### In search of the right pressure: the volume per atom of TiAlW (P-6m2)

The aim here is to find the pressure at which TiAlW (P-6m2) attains a volume per atom of 15.31 Å³, to within 0.03 Å³. The answer comes from calculations with PBEsol, run in Quantum ESPRESSO. Within this study, a crystal can be computed at 0, 2.5, 5 and 7.5 GPa only.

At 0 GPa, the starting point, the calculation returns 15.52 Å³.

It is well established that pressure lowers the volume per atom. As the current result was too high, the setting 2.5 GPa was the sensible next choice, and it returned 15.30 Å³. This meets the target within the tolerance, and two runs were needed in all.